### Identification of a crystal with a specified minimum direct gap among sheets that contain tellurium

This section describes a search among 12 sheets that contain tellurium for a minimum direct gap of 1.32 eV, with a tolerance of 0.04 eV. Calculations are performed with r2SCAN+D3(BJ) in VASP, one candidate at a time. Values of mean nearest-neighbour distance from earlier calculations are given for each candidate in the following table.

```
candidate,form,mean nearest-neighbour distance (Å)
Bi2Te2S,"turned 180°, Te over S",3.02
ZrPt2Te3Se3,single layer,2.59
Sb4Te4SeS,2 layers,2.87
Mo4Te2SeS5,single layer,2.46
Bi3SbTe4S2,single layer,2.93
ZnSnTe2,single layer,2.71
ZrHf2Te2S4,2 layers,2.61
Bi3SbTe6,2 layers,3.06
TeSeO6,single layer,1.83
Sb4Te3Se3,3 layers,2.91
WMoTe2S2,2 layers,2.51
GaInTeSe,2 layers,2.63
```

For sheets that contain tellurium, it is known from earlier results that a larger mean nearest-neighbour distance is mostly accompanied by a smaller minimum direct gap. This trend is used to select the next candidate.

1. For Sb4Te3Se3, the first candidate, the calculated minimum direct gap is 0.29 eV.
2. The last result falls short of the target. A candidate with a smaller mean nearest-neighbour distance is therefore calculated: Mo4Te2SeS5 (2.46 Å), which yields 1.54 eV.
3. From the last two results, a linear estimate points to a mean nearest-neighbour distance of roughly 2.54 Å. Among those left, WMoTe2S2 is closest with 2.51 Å. It returns 1.35 eV.

The search ends here, since this crystal reaches the target of 1.32 eV within the tolerance after three runs.